The question is which pressure brings the maximum zone-centre phonon frequency without LO shift of SrF2 (fluorite) to 358.49 cm⁻¹, within 3.00 cm⁻¹. Each run uses LDA in GPAW. Runs can be made at 0, 3, 6 and 12 GPa and at no other settings.

The search starts at 0 GPa and gets 303.22 cm⁻¹. The first run used the extreme setting and gave a value that is too low, so only settings on one side remain. The next is 6 GPa, which gives 331.64 cm⁻¹. A linear estimate from the last two runs puts the target near 11.7 GPa. The closest setting, 12 GPa, yields 357.01 cm⁻¹. That is close enough to 358.49 cm⁻¹, within tolerance, so no further run is made.